Sought is the number of layers at which GeSe (Pnma) has a band gap of 2.022 eV (within 0.010 eV). Calculations with PBE0@PBE in GPAW 26.7.0 are used for this. The crystal structures had been relaxed with rev-vdW-DF2 before these calculations. The runs are restricted to 1, 2, 3 and 4 layers.

First, 3 layers is tried. This gives 2.108 eV. The value is too high. Since the direction is not yet known, 1 layer is tried next, and 2.246 eV is obtained. The last step went the wrong way, so 4 layers, on the other side, is tried next. It gives 2.021 eV. With this, the target of 2.022 eV is met within the tolerance, and the search is ended.